Locating a crystal with a given density among crystals of two elements

Using revPBE+D3(BJ) in GPAW 26.7.0, we calculate the density of 11 crystals of two elements one at a time until one comes to 9.3 g/cm³, within 0.2 g/cm³.

The mean atomic mass is already known for every candidate and is listed below.

| candidate | structure | mean atomic mass (u) |
|---|---|---|
| PbTe | CsCl type | 167 |
| GaN | wurtzite | 42 |
| GaF | zinc blende | 44 |
| ZrS | rock salt | 62 |
| MgB2 | P6/mmm | 15 |
| MnS | rock salt | 43 |
| ZnS | wurtzite | 49 |
| NbB2 | P6/mmm | 38 |
| PtS2 | CdI2 type | 86 |
| InAs | zinc blende | 95 |
| ScGa3 | Cu3Au type | 64 |

In earlier results for crystals of two elements, candidates with a higher mean atomic mass have mostly had a higher density, which points the search in a useful direction.

For the first candidate, MgB2, the calculation gives 2.8 g/cm³.

Too low. The next candidate, PbTe, has a higher mean atomic mass (167 u) and gives 9.4 g/cm³.

This result is within the tolerance of the target value, so the search stops, having needed two runs.